The aim of this series of runs is to find the biaxial strain in the (0001) plane at which the density of Al4Ni2AgRu (R-3m) reaches 6.673 g/cm³, within 0.020 g/cm³. Each run is a PET-OMat-S calculation in UPET. Calculations in this data set can be run only at 0, +1.2, +2.4 and +3.6 %, and no intermediate settings are available.

The search begins at +2.4 %, where the result is 6.479 g/cm³.

The value so far was too low, and since stretching a crystal usually lowers its density, the search moved to +1.2 %, which gave 6.583 g/cm³.

According to a linear estimate based on the last two runs, the target is reached at about +0.2 %. The nearest available setting is 0 %, where the result is 6.680 g/cm³.

That result lies close enough to the target of 6.673 g/cm³, and no further runs were needed.

All of the runs discussed so far are collected in the following table, in the order in which they were made.

| strain (%) | density (g/cm³) |
|---|---|
| 2.4 | 6.479 |
| 1.2 | 6.583 |
| 0 | 6.680 |